We want a density of 6.62 g/cm³ for InCuO2 (P6_3/mmc), within 0.02 g/cm³. The setting to change is the biaxial strain in the (0001) plane. All runs are r2SCAN+rVV10 calculations in the unnamed plane-wave code. We can only run the calculation at -3.6, -2.4, -1.2 and 0 %. No other settings are available.

The first run, at 0 %, gives 6.45 g/cm³. The last run gives a value that is too low. The next setting follows from the fact that stretching a crystal usually lowers its density. It is -2.4 %, and it gives 6.67 g/cm³.

Since the target falls between the results at -2.4 % and 0 %, we go to -1.2 %. There we obtain 6.56 g/cm³. There is no setting between -2.4 % and -1.2 %. The target, 6.62 g/cm³, falls between their results, but neither is close enough. The best we can do is -2.4 %, which gives 6.67 g/cm³. If the value changed linearly between the two, it would reach the target at about -1.9 %.

The runs are summed up in the table that follows. They appear in the order in which they were made.

| strain (%) | density (g/cm³) |
|---|---|
| 0 | 6.45 |
| -2.4 | 6.67 |
| -1.2 | 6.56 |